The aim was to find which of 8 crystals of space group P-62m had a maximum atomic spin moment of 6.94 μB, within 0.08 μB. The maximum atomic spin moment was calculated for one candidate at a time with PBE+U in VASP 6.6.1.

Earlier calculations had already given the volume per atom for every candidate, as shown in the following table.

| candidate | volume per atom (Å³) |
|---|---|
| Ca4Ni3F14 | 12.4 |
| Cs3V3C2O12 | 14.2 |
| Ba4Ni3F14 | 15.7 |
| Sr2Ca2Ni3F14 | 13.2 |
| Sr4Ni3F14 | 13.9 |
| Cs3V3B2O12 | 12.9 |
| Rb3Ta3Co2O12 | 15.7 |
| Gd2Cd6Si3 | 22.2 |

Among crystals of space group P-62m, a larger volume per atom mostly went with a larger maximum atomic spin moment in earlier results, and the search made use of this.

The search began with Sr4Ni3F14, whose maximum atomic spin moment came out as 1.84 μB. The result was below the target, and the next candidate was chosen with a larger volume per atom. This was Gd2Cd6Si3 (22.2 Å³), which gave 6.94 μB. The value was within the tolerance, so this crystal was taken as the result of the search.